SrCaTi2O6 (I-42m): the shear strain between [100] and [001] required for a prescribed minimum direct gap

To determine at which shear strain between [100] and [001] the minimum direct gap of SrCaTi2O6 (I-42m) comes to 2.641 eV (within 0.005 eV), we performed a series of r2SCAN+D3(BJ) calculations with the unnamed code. Runs can be carried out only at 0, +1.5, +3 and +4.5 %, with no intermediate settings.

The first run, at +4.5 %, gives 2.738 eV. With the first run placed at one end of the range of settings and its result too high, all remaining candidates lie on a single side. Among them, +3 % comes next, and it gives 2.725 eV. The last step went in the right direction but not far enough, so we continued further to +1.5 %, which gives 2.696 eV. A straight line through the last two runs reaches the target at about −1.3 %. The nearest available setting is 0 %, which gives 2.638 eV. The result lies close enough to 2.641 eV to fall within the tolerance, and no further runs are needed.